The density of Y3Sc2In3N8 (Cm) is to be brought to 6.28 g/cm³, within 0.01 g/cm³, by choosing the biaxial strain in the (010) plane. The calculations use UPET with PET-OMAD-S. Calculations can be done at 0, +1, +2 and +3 % and at no other setting.

Starting at +1 %, the result is 6.47 g/cm³. It is known that stretching a crystal usually lowers its density. With the current value too high, the search continues at +2 %, which yields 6.38 g/cm³. A straight line through the last two runs reaches the target at about +3.1 %. The nearest setting available is +3 %, which gives 6.28 g/cm³. This is within the tolerance, and the search ends.